There are 10 crystals of space group R-3m. We need one with an elastic constant C12 of 20.84 GPa within 5.00 GPa. Each candidate is run separately with PET-OMat-S in UPET.

The candidates and their mean nearest-neighbour distance, as found in earlier calculations, are as follows.

\begin{tabular}{lr}
\hline
candidate & mean nearest-neighbour distance (Å) \\
\hline
GeSn5N8 & 2.1034 \\
Fe6CuSn4 & 2.5373 \\
Zn6AsP3 & 2.4783 \\
Al2Ni3P & 2.3665 \\
Sn8Te4SeS3 & 3.0228 \\
TiSn3S8 & 2.5265 \\
Be2AlGaIr4 & 2.5073 \\
ScVAs2 & 2.5905 \\
TaCr4C5 & 2.0717 \\
Ni2PtSi4 & 2.3668 \\
\hline
\end{tabular}

For crystals of space group R-3m, earlier results show a trend: those with a larger mean nearest-neighbour distance mostly have a lower elastic constant C12. The search uses this. Start: GeSn5N8, with an elastic constant C12 of 99.56 GPa. Too high, so we look for a larger mean nearest-neighbour distance. TiSn3S8 has 2.5265 Å. It gives 21.02 GPa. This is the crystal that was looked for. The search ends after two runs.